# Finding the biaxial strain in the (111) plane that gives GaAs (zinc blende) a chosen lattice thermal conductivity at 300 K

The lattice thermal conductivity at 300 K of GaAs (zinc blende) is to be brought to 27.2 W/(m K), within 0.4 W/(m K), by choosing the biaxial strain in the (111) plane. PET-OMat-S calculations in UPET are used. Calculations are available only at -3, -1.5, 0 and +1.5 %.

At -3 %, the first result is 34.5 W/(m K). A result that is too high at an extreme setting leaves settings on one side only. The search therefore continued with -1.5 %. This run gave 33.0 W/(m K). The value moved toward the target but did not reach it. So +1.5 % is tried next. It gives 27.1 W/(m K). The search ends at +1.5 %. The value there is 27.1 W/(m K), which meets the target. Exactly 27.2 W/(m K) would lie at about +1.45 %, interpolated between the runs.